Calculations with r2SCAN in the unnamed code are used to locate the share of P replaced by As at which the Young's modulus of AlB2SbP2 (P3m1) reaches 180 GPa to within 1 GPa. Runs are limited to 0, 25, 50, 75 and 100 %, and no intermediate settings are available.

At 0 %, the starting point, the result is 193 GPa. A value that is too high at the outermost setting leaves only one direction for the search. The next run therefore used 50 %, and the value obtained was 183 GPa.

Drawing a straight line through the two most recent points gives about 65 % for the target. The closest setting we can use is 75 %, and it yields 180 GPa. The deviation from the target is now within the tolerance. In all, three runs were made.

For reference, every run discussed so far is summarised below, in the order in which it was made.

\begin{tabular}{lr}
\hline
share replaced (\%) & Young's modulus (GPa) \\
\hline
0 & 193 \\
50 & 183 \\
75 & 180 \\
\hline
\end{tabular}